Calculations with non-SCC DFTB in DFTB+ locate the pressure that brings the lattice parameter a of SiO2 (I4/mmm) to 8.511 Å, within 0.010 Å. The computed data cover only the settings 0, 3, 6, 9 and 12 GPa.

At 0 GPa the result is 8.810 Å. It is known that pressure usually shortens the lattice parameters. As the value obtained so far is too high, 6 GPa is chosen next and yields 8.660 Å. By a straight line through the two latest runs, the target lies at about 12.0 GPa, so 12 GPa is next, giving 8.516 Å. The target of 8.511 Å is thus met within the tolerance.